The aim was to find, among 10 crystals of three elements, a crystal whose formation energy is −1.019 eV/atom to within 0.060 eV/atom. Each candidate was calculated separately using PBE in Quantum ESPRESSO 7.5.

The mean atomic mass of each candidate is already known and is listed below.

```
candidate         mean atomic mass (u)
Hf3SnS8 (P-4m2)                     76
InCuAu (Cmcm)                      125
Ga2InSb3 (P3m1)                    103
GaAgTe2 (I-42d)                    108
TaW2N3 (P-62c)                      98
Ti4CN3 (C2/m)                       31
Rb5H4Cl (I4/mmm)                    47
Ba3CdO4 (Pm-3m)                     74
HfPdBi (I4mm)                      165
CuAuSn2 (P-3m1)                    124
```

Among crystals of three elements, a higher mean atomic mass has generally gone together with a higher formation energy in earlier results. The selection here is guided accordingly.

The calculation for CuAuSn2, the first candidate, gives −0.117 eV/atom. That is too high, so the next candidate should have a lower mean atomic mass: Ba3CdO4, at 74 u. It gave −2.020 eV/atom. Draw a straight line through the last two points. It reaches the target at a mean atomic mass of roughly 100 u. TaW2N3, at 98 u, is the closest match left. It gives −0.445 eV/atom. A linear estimate from the last two results points to a mean atomic mass near 89 u. The closest remaining candidate is Hf3SnS8, at 76 u, which gives −1.022 eV/atom. This is the crystal in question, and the search ends after four runs.